The target is a mean nearest-neighbour distance of 2.064 Å, with a tolerance of 0.020 Å. We compute candidates from 9 crystals of space group P3m1 one after the other, using HSE06 in the unnamed code. We start from the mean atomic mass, which is known for all candidates:

```
candidate    mean atomic mass (u)
ZrNb2VN4                     48.0
LiAlTe2                      72.3
MgTiN2                       25.0
MgZrN2                       35.9
Ge3Pb2C                     107.4
Al2Ga4Sb3P3                  65.9
SiC                          20.0
MgHfN2                       57.7
Ta3VCN3                      81.0
```

Earlier results for crystals of space group P3m1 show that those with a higher mean atomic mass mostly have a larger mean nearest-neighbour distance. This guides the choice of the next candidate.

The search opens with LiAlTe2. Its mean nearest-neighbour distance is 2.756 Å. The result lies above the target. We move to a lower mean atomic mass and choose SiC (20.0 u), which yields 1.882 Å. Drawing a straight line through the last two results, we expect the target at a mean atomic mass of about 30.9 u. The nearest candidate left is MgZrN2 (35.9 u), which yields 2.082 Å. With its value inside the tolerance around the target of 2.064 Å, this crystal completes the search after three runs.